Searching crystals of space group Ima2 for a target band gap

We have 9 crystals of space group Ima2 and want one whose band gap is 1.033 eV, give or take 0.100 eV. We calculate the band gap for one candidate after another with HSE06 in VASP 6.6.1. The geometry comes from another method: we relax each crystal structure with r2SCAN before computing anything else. We already know the mean atomic mass of every candidate, so we list it here:

```
candidate,mean atomic mass (u)
Mg2SeS,40
GaInTeSe,98
In2AsP,84
AlIn3SbAsP2,79
In2Pb2O5,80
Ba2In2O5,65
Sr2In2O5,54
In2TeS,97
TeSeO4,45
```

Here the mean atomic mass helps us. For crystals of space group Ima2, earlier results show that a higher mean atomic mass mostly means a smaller band gap, so we pick candidates accordingly.

1. The first candidate is In2TeS, which gives 0.372 eV.
2. The result is below the target, so we go for a lower mean atomic mass. With In2Pb2O5, at 80 u, we get 2.353 eV.
3. Since we're above the target, we try In2AsP, with its higher mean atomic mass of 84 u. It gives 0.858 eV.

Here the search comes up empty. The rule and the data so far tell us to look for a mean atomic mass between 80 u and 84 u. We go through the remaining candidates, and none of them lies there. Of all the results, the value for In2AsP, 0.858 eV, comes nearest.